One candidate at a time, r2SCAN calculations in GPAW 26.7.0 give the Fermi velocity of 11 crystals that contain thallium, until one reaches 7.7 ×10⁵ m/s within 0.3 ×10⁵ m/s.

Known from earlier work, the mean nearest-neighbour distance of each candidate is shown below.

```
candidate     structure  mean nearest-neighbour distance (Å)
TlBi2            P6/mmm                                 3.34
TlSe           P6_3/mmc                                 2.91
TlSe          rock salt                                 3.00
TlAuSe2           I-4m2                                 2.72
LiTl              Fd-3m                                 3.04
ScTlGe     half-Heusler                                 2.91
YTl3         Cu3Au type                                 3.34
TlAgSe2           I-4m2                                 2.75
Li2TlCd           F-43m                                 2.94
HfTlIrRu          F-43m                                 2.81
LiMg2Tl         Heusler                                 2.99
```

Earlier results for crystals that contain thallium show that those with a larger mean nearest-neighbour distance mostly have a higher Fermi velocity. This guides the choice among the candidates. We begin with HfTlIrRu. Its Fermi velocity comes out as 4.0 ×10⁵ m/s. This is too low, so a crystal with a larger mean nearest-neighbour distance is next: LiTl, with 3.04 Å. It gives 7.7 ×10⁵ m/s. With a value this close to the target of 7.7 ×10⁵ m/s, this crystal is the answer, found after two runs.